Calculations with PBE in VASP 6.6.1 are used to find, among 11 crystals of space group P-3m1, one whose formation energy is -1.492 eV/atom within 0.060 eV/atom. Candidates are taken one at a time. Each candidate is listed below together with its mean atomic mass, which is already known.

| candidate | mean atomic mass (u) |
|---|---|
| Ti3Nb3Al2C4 | 44 |
| BaCaGa4P4 | 58 |
| In3Ni2 | 92 |
| LuScO3 | 54 |
| Cd2PbSe2S | 104 |
| GeSn2Te2Se | 107 |
| Zn4Fe2SiGe | 59 |
| Nb2Fe3Si | 64 |
| Ge2Sn | 88 |
| LiAg5F6 | 55 |
| AlGa3Cu4O8 | 39 |

Previous work on crystals of space group P-3m1 shows that a higher mean atomic mass usually goes with a higher formation energy. Within crystals of space group P-3m1, this serves as a guide when choosing which candidate to calculate. The search starts with Nb2Fe3Si, which gives -0.417 eV/atom. Since the result exceeds the target, AlGa3Cu4O8 is chosen next for its lower mean atomic mass of 39 u. Its value is -1.503 eV/atom. The crystal sought has therefore been found, after two runs.